The question is at which share of As replaced by P the volume per atom of GaInAs2 (P-4m2) reaches 25.00 Å³, within 0.20 Å³. This can be answered with calculations using PET-OMat-S in UPET. The set of settings is fixed at 0, 25, 50, 75 and 100 %, and runs outside that set are not possible.

A first run at 25 % comes out at 25.85 Å³. The value is above the target. With only one point the direction is unknown, so I tried 0 % next, which gives 26.69 Å³.

A straight line through the last two runs reaches the target at about 50 %. The nearest available setting is 50 %, which gives 25.04 Å³. That is within tolerance of the target, so the search stops here.